This section searches 9 crystals that contain gallium for a band gap of 1.730 eV within 0.070 eV. Each candidate is calculated in turn with PBE in GPAW. We use crystal structures that were relaxed beforehand with PBEsol. For all candidates, the mean atomic mass is known in advance, as the following table shows.

| candidate | structure | mean atomic mass (u) |
|---|---|---|
| AlGa2In3P6 | C2 | 58 |
| Ga4As3P | P-43m | 67 |
| GaInSbN | Pmm2 | 80 |
| Ga4In2Sb4AsP | P3m1 | 92 |
| Al2GaInS6 | R3 | 43 |
| AlGa6InO12 | P1 | 38 |
| Al4GaSb5 | Imm2 | 79 |
| GaInO3 | R32 | 47 |
| AlGa2As2P | Pm | 58 |

For crystals that contain gallium, earlier results link a higher mean atomic mass to a mostly smaller band gap, and the search relies on this link.

The search starts at GaInSbN, whose band gap is 0.000 eV. The result is too low. A lower mean atomic mass points to AlGa6InO12, with 38 u, and the calculation gives 2.212 eV. A straight line through the last two results puts the target at a mean atomic mass of about 47 u. Of the remaining candidates, GaInO3 comes closest, with 47 u, and gives 1.673 eV. This crystal meets the target of 1.730 eV, and the search stops.